The question here is at which thickness of a film with (001) faces the electron affinity of MgO (rock salt) reaches 1.647 eV, within 0.010 eV. Calculations with PW91 in GPAW are used to answer it. Relaxed structures were taken from a prior step with PBE. Within this work, runs are possible at 4.3, 8.5, 12.8 and 17 Å and at no other settings.

At 12.8 Å, the first run yields 1.673 eV. One run does not reveal in which direction a lower value lies, so a second run is made at 8.5 Å. The result is 1.754 eV. The last step went the wrong way, so the next run is at 17 Å, on the other side. It gives 1.648 eV. The tolerance is satisfied at this point, which concludes the search.